Selection among crystals of space group P4/mmm by Young's modulus

From a set of 10 crystals of space group P4/mmm, a crystal with a Young's modulus of 116 GPa is sought, with a tolerance of 8 GPa. The Young's modulus is computed for one candidate at a time using SevenNet-l3i5 in SevenNet.

The following table gives the formation energy of each candidate, taken from previous calculations.

| candidate | formation energy (eV/atom) |
|---|---|
| NbV3 | 0.0535 |
| NaCuF2 | -1.8180 |
| Al4CoRhIr2 | -0.9148 |
| SrZrAl2O6 | -2.9002 |
| Ti2AlRu | -0.5800 |
| TiCrN2 | -1.0899 |
| LaAl2BiO6 | -2.6637 |
| BaHf2SnO6 | -2.8994 |
| TiTaMo6 | -0.1400 |
| Ba2ZrRuO6 | -2.4606 |

The selection of candidates is guided by earlier results for crystals of space group P4/mmm, in which a higher formation energy mostly goes with a lower Young's modulus.

1. TiCrN2 is taken as the first candidate. The calculated Young's modulus is 231 GPa.
2. As the result is too high, a candidate with a higher formation energy is taken next. For NbV3 (0.0535 eV/atom), the calculation gives 114 GPa.

The value agrees with the target of 116 GPa within the tolerance, so this crystal is the one being looked for.